## Target density for MgF2 (rutile): search over the biaxial strain in the (001) plane

We search for the biaxial strain in the (001) plane that brings the density of MgF2 (rutile) to 3.160 g/cm³ ± 0.008 g/cm³. All runs use PW91 in GPAW 26.7.0. Calculations can be done at -2, -1, 0, +1 and +2 % only.

At 0 %, the first run gives 3.075 g/cm³.

The last result is too low, and stretching a crystal usually lowers its density. The next setting is -2 %. It yields 3.159 g/cm³.

This is within the tolerance, so the search ends.